# On the dependence of the lattice parameter b of VSnAs2Cl2 (P2/m) on pressure

The question taken up next concerns VSnAs2Cl2 (P2/m): which pressure gives it a lattice parameter b of 3.290 Å, to within 0.003 Å? It is settled by calculations with rVV10 in the unnamed plane-wave code. Calculations are available at 0, 0.5, 1, 1.5 and 2 GPa and at no other settings.

The first run, at 0 GPa, gives 3.308 Å.

With the current result too high, the next step follows from the fact that pressure usually shortens the lattice parameters. That step is 0.5 GPa, and its value is 3.292 Å.

This lies within the tolerance of the target, and the search ends after two runs.